This section looks for the pressure that gives Zr8Mo4CN3 (P-3m1) a density of states near the Fermi level of 0.931 states/eV per atom, allowing a tolerance of 0.005 states/eV per atom. The calculations were carried out with WC in SIESTA 5.4.2. Prior to the calculations reported here, each structure was relaxed with r2SCAN. In practice, runs were possible at the following settings and no others: 0, 4, 8 and 16 GPa.

The first run, at 0 GPa, gives 0.953 states/eV per atom. The first run used the setting at one end of the available range, and the value it gave was too high. This meant that only the settings on one side of it were left to try, so the next run used 8 GPa, which gave 0.907 states/eV per atom.

The last two runs, joined by a straight line, point to about 3.8 GPa. At 4 GPa, the closest setting to that, the value is 0.930 states/eV per atom. As this falls within the tolerance, no further runs were needed.

All the calculations mentioned so far are collected in the table below, in chronological order.

| pressure (GPa) | DOS within 0.4 eV of the Fermi level (states/eV per atom) |
|---|---|
| 0 | 0.953 |
| 8 | 0.907 |
| 4 | 0.930 |